## Searching films that contain titanium for a wanted density of states near the Fermi level

Here is the question. Which of these 15 films that contain titanium has a density of states near the Fermi level of 1.03 states/eV per atom, within 0.05 states/eV per atom? We calculate the density of states near the Fermi level one candidate at a time, with r2SCAN in VASP.

First, the known values. Earlier calculations give each candidate's mean nearest-neighbour distance, as listed here.

| candidate | crystal structure | film | mean nearest-neighbour distance (Å) |
|---|---|---|---|
| TiRuO4(100) | P-42_1m | 4.6 Å | 1.83 |
| TiSiGe(001) | P2/c | 4.2 Å | 2.49 |
| TiNbSi4(001) | C2/m | 21.5 Å | 2.48 |
| TiNiSi4(101) | P4/mmm | 6.3 Å | 2.35 |
| TiPdSi2(010) | P2_1/m | 5.3 Å | 2.43 |
| HfTiCN(110) | P4/mmm | 8.8 Å | 2.13 |
| TiFe(110) | CsCl type | 8.2 Å | 2.48 |
| LiTiO2(001) | I4_1/amd | 6.3 Å | 2.00 |
| Ti2AlCu(001) | P2_1/m | 7.5 Å | 2.61 |
| TiAl(101) | P4/mmm | 9.2 Å | 2.77 |
| Ti2VN3(001) | I4/mmm | 12.5 Å | 2.04 |
| HfTi3(0001) | P6_3/mmc | 9.3 Å | 2.79 |
| TiTaSi2(11-20) | R-3m | 5.4 Å | 2.49 |
| Ti2SiGe(100) | C2/m | 8.7 Å | 2.63 |
| Ti2Cu(001) | I4/mmm | 21.2 Å | 2.68 |

We can lean on earlier results for films that contain titanium. In those, the density of states near the Fermi level is mostly higher where the mean nearest-neighbour distance is larger. So we pick candidates with that in mind.

We calculate TiTaSi2(11-20) first and get 0.81 states/eV per atom.

We fell short. So we pick Ti2SiGe(100), which has a larger mean nearest-neighbour distance of 2.63 Å. The result is 0.63 states/eV per atom.

That is a step back. Ti2SiGe(100) moved away from the target, against the trend. So the mean nearest-neighbour distance alone does not decide it. We fell short. So we pick TiAl(101), which has a larger mean nearest-neighbour distance of 2.77 Å. The result is 1.11 states/eV per atom.

The value is above the target. Next comes a crystal with a smaller mean nearest-neighbour distance: Ti2Cu(001), at 2.68 Å. Its result is 1.05 states/eV per atom.

This is close enough to 1.03 states/eV per atom. So this crystal is the one we wanted.